# A target shear modulus among crystals of space group P4/mmm

Which of these 13 crystals of space group P4/mmm reaches a shear modulus of 85.6 GPa? A miss of up to 3.0 GPa is allowed. We compute the shear modulus of one candidate after another, using SevenNet-l3i5 in SevenNet. From earlier calculations we have the mean nearest-neighbour distance of all candidates. The table lists them.

\begin{tabular}{lr}
\hline
candidate & mean nearest-neighbour distance (Å) \\
\hline
TiAl5CoMo & 2.659 \\
KLaTa2O6 & 2.188 \\
Cd3BN3 & 1.917 \\
TiCo2RuSi8 & 2.373 \\
Cs2AgPBr6 & 2.876 \\
Al2GaF9 & 1.834 \\
Al8NiCuW2 & 2.564 \\
Al2Ni9Ge & 2.513 \\
MgGaHC & 2.196 \\
ZrHfPb2O6 & 2.255 \\
BaSrNb2O6 & 2.223 \\
Sr2SbCl & 3.038 \\
Ba2HfVO6 & 2.178 \\
\hline
\end{tabular}

Earlier work on crystals of space group P4/mmm helps here. In those crystals, the shear modulus mostly falls as the mean nearest-neighbour distance rises. So we pick candidates accordingly. Our first choice is Al8NiCuW2. The calculation gives 49.7 GPa. A smaller mean nearest-neighbour distance should bring the value up. So we try Ba2HfVO6, at 2.178 Å. The result is 85.8 GPa. So this crystal is the one sought. We stop here.